**Crystals with the Heusler structure that contain ruthenium: search by shear modulus**

Which of 10 crystals with the Heusler structure that contain ruthenium has a shear modulus of 38.04 GPa, within 3.00 GPa? We calculate the shear modulus one candidate at a time with r2SCAN in the unnamed code.

The table below lists the mean nearest-neighbour distance of each candidate from earlier calculations.

```
candidate,mean nearest-neighbour distance (Å)
VRuGe2,2.64
Al2RhRu,2.58
AlRu2Mo,2.63
FeRu2Sn,2.68
RuWGe2,2.66
AlGaRu2,2.59
TiAlRu2,2.62
Al2NiRu,2.53
PaInRu2,2.88
AlRu2W,2.64
```

The choice of candidates follows earlier results for crystals with the Heusler structure that contain ruthenium, in which those with a larger mean nearest-neighbour distance mostly show a lower shear modulus. Our first calculation, for AlRu2Mo, yields 97.80 GPa. The result is too high. Next comes FeRu2Sn, whose mean nearest-neighbour distance is larger at 2.68 Å, and it yields 100.99 GPa. For FeRu2Sn, the value goes the wrong way, which shows that the mean nearest-neighbour distance is not all that counts. We need a lower result, so we take PaInRu2, with a larger mean nearest-neighbour distance of 2.88 Å. The calculation gives 37.17 GPa. The search therefore ends with this crystal as the one we are looking for.